We want to find the biaxial strain in the (0001) plane at which MgZnCd2O4 (P3m1) has a mean nearest-neighbour distance of 2.036 Å, within 0.001 Å. The runs are done with PBEsol in VASP 6.6.1. Keep in mind that calculations are available only at -4.5, -3, -1.5 and 0 %, so the answer has to be one of these settings.

Starting at 0 %, we find 2.041 Å.

So far the result is too high. Recall that stretching a crystal usually moves its atoms apart. Following that, we try -1.5 % next and obtain 2.036 Å.

The target is met within the tolerance, and the search is complete.